## Mo2S3 (P2_1/m): biaxial strain in the (100) plane required for a given density

Task: find the biaxial strain in the (100) plane that brings the density of Mo2S3 (P2_1/m) to 5.555 g/cm³ (tolerance 0.020 g/cm³). Method: PBE, program: GPAW. Only the following settings are available for calculation: -2.4, -1.2, 0, +1.2 and +2.4 %.

The first run, at 0 %, gives 5.736 g/cm³. The value so far is too high. Since stretching a crystal usually lowers its density, the next run uses +2.4 %. It gives 5.554 g/cm³. The tolerance is met, so no further run is needed.